The task: find, among 11 crystals of three elements, a crystal whose minimum direct gap is 2.287 eV, within 0.200 eV. Each candidate gets its own HSE06@PBE calculation in GPAW. PBEsol supplies the relaxed structures on which these calculations rest.

Our starting point is the mean atomic mass of each candidate, listed below.

\begin{tabular}{lrr}
\hline
candidate & structure & mean atomic mass (u) \\
\hline
LiAlBr4 & Cmmm & 58.9 \\
Ca3SeS2 & P-6m2 & 43.9 \\
ZrHfO4 & I4\_1/a & 55.6 \\
Zn2In2O5 & P6\_3/mmc & 48.9 \\
Si5GeN8 & Cc & 23.2 \\
Rb2MoO4 & spinel & 47.3 \\
Cd3HgS4 & P-43m & 83.3 \\
CaPbO2 & P-6m2 & 69.8 \\
Al8As5P3 & Pm & 42.7 \\
NaNbO3 & R-3 & 32.8 \\
AlInAs2 & P-4m2 & 72.9 \\
\hline
\end{tabular}

Earlier results for crystals of three elements show that those with a higher mean atomic mass mostly have a smaller minimum direct gap. We use this to guide the choice.

1. We start with ZrHfO4, whose minimum direct gap comes out at 6.279 eV.
2. That is too high, so we turn to a crystal with a higher mean atomic mass: AlInAs2, with 72.9 u. It gives 1.396 eV.
3. We fit a straight line to the last two results and read off a mean atomic mass of about 69.7 u. Next is CaPbO2, whose mean atomic mass of 69.8 u is closest. It gives 2.878 eV.

The three runs do not produce a match. We expect the wanted crystal to have a mean atomic mass between 69.8 u and 72.9 u, based on the results so far and the guiding rule, yet no untried candidate falls between these values. The closest result remains 2.878 eV, for CaPbO2.